Using SIESTA with LDA, runs for ZnIn2Te4 (I-4) at different values of biaxial strain in the (001) plane are made until the density comes within 0.005 g/cm³ of 6.044 g/cm³. We can run at -1, -0.5, 0, +0.5 and +1 %, with nothing in between.

A first run is made at 0 % and gives 6.085 g/cm³. With the value too high and the fact that stretching a crystal usually lowers its density, +0.5 % is the next setting to run. It yields 6.058 g/cm³.

Not far enough yet. Continuing to +1 % yields 6.032 g/cm³. Neither +0.5 % nor +1 % comes within tolerance of the target, although the two neighbours bracket 6.044 g/cm³. Of the two, +1 % is closer, at 6.032 g/cm³. By linear interpolation the target would sit at about +0.77 %.